### Finding the biaxial strain in the (001) plane that gives Sc2GaInN4 (Pmm2) a chosen mean nearest-neighbour distance

At which biaxial strain in the (001) plane does the mean nearest-neighbour distance of Sc2GaInN4 (Pmm2) reach 2.1942 Å, within 0.0005 Å? Calculations with PET-OMAD-S in UPET 0.3.1 answer this. Calculations are available only at the following settings: -0.5, 0, +0.5 and +1 %.

At 0 %, the first calculation gives 2.1912 Å.

The value so far is too low. Since stretching a crystal usually moves its atoms apart, the next setting should lie on the side this indicates, so we try +0.5 %. It gives 2.1942 Å. With this, the target of 2.1942 Å is met within the tolerance, and the search is complete.